For FePt (P4/mmm), the task is to find the biaxial strain in the (001) plane at which the volume per atom comes to 13.00 Å³, give or take 0.01 Å³. The runs were done with LDA in GPAW. Since the calculations can only be done at 0, +0.5, +1 and +1.5 %, the question really comes down to which of these settings gets closest.

The first run, at +1.5 %, gives 13.19 Å³.

The current result is too high, and stretching a crystal usually gives it more volume. Putting those two together, the next setting to try was +0.5 %. It gave 13.06 Å³.

From the last two runs, a linear estimate gives about +0.04 %. Taking the nearest available setting, 0 %, the result is 13.00 Å³.

That is within the tolerance, so the search stops here.